We calculate the mean nearest-neighbour distance of CoSe (NiAs type) with r2SCAN in GPAW 26.7.0 at several values of the pressure until it equals 2.4183 Å within 0.0020 Å. Runs can be made at 0, 2, 4 and 8 GPa only.

First, at 0 GPa, the result is 2.4385 Å.

So far the value is too high, and pressure usually brings the atoms closer together. This points to 4 GPa, giving 2.4173 Å. This is within the tolerance of the target, so the search ends.